This page follows a search among 10 crystals of space group P-43m that contain carbon for a maximum zone-centre phonon frequency without LO shift of 596.38 cm⁻¹, within 10.00 cm⁻¹. Each candidate gets its own PET-OMat-S calculation in UPET.

The following table gives the volume per atom of the candidates, taken from earlier calculations.

| candidate | volume per atom (Å³) |
|---|---|
| Nb4GeC3 | 16.6 |
| Mo3SiC4 | 12.3 |
| Ta4GeC3 | 16.4 |
| Ge5C3 | 14.7 |
| SiC7 | 6.9 |
| SiSn3C4 | 14.7 |
| W3SiC4 | 12.4 |
| Ti3SiC4 | 12.6 |
| Ge3C5 | 10.3 |
| Si3SnC4 | 11.8 |

We choose candidates using a trend from earlier results for crystals of space group P-43m that contain carbon: where the volume per atom is larger, the maximum zone-centre phonon frequency without LO shift is mostly lower.

For Ta4GeC3, the first candidate, we get 654.00 cm⁻¹.

We need a lower result, so we take Nb4GeC3, with a larger volume per atom of 16.6 Å³. The calculation gives 600.93 cm⁻¹.

This crystal meets the target of 596.38 cm⁻¹, so the search ends after two runs.